We searched for the biaxial strain in the (100) plane that brings the density of NiSi (Pnma) to 5.95 g/cm³ within 0.01 g/cm³, using PBE in CP2K. The possible settings are -1.2, 0, +1.2 and +2.4 %, and no others.

First result: 5.88 g/cm³, at 0 %. Because stretching a crystal usually lowers its density, a result that is too low points to −1.2 %. That run gives 5.95 g/cm³. That is within tolerance, so no further run is needed. The search took two runs.